Using VASP with PBE, we vary the strain along [11-20] under uniaxial stress for HfSnPb2O6 (R3m) until its density comes to 9.415 g/cm³, within 0.010 g/cm³. Calculations can be done at -4.5, -3, -1.5 and 0 % only, which sets the resolution of the answer.

The first run, at -3 %, gives 9.389 g/cm³.

The value so far is too low. Since stretching a crystal usually lowers its density, the next run moves to -4.5 %. It gives 9.439 g/cm³.

Neither -4.5 % nor -3 % meets the tolerance, although the target of 9.415 g/cm³ lies between their results and the two settings are neighbours. The closest result is 9.439 g/cm³, from -4.5 %. Drawing a straight line between both results gives about -3.8 % for the target.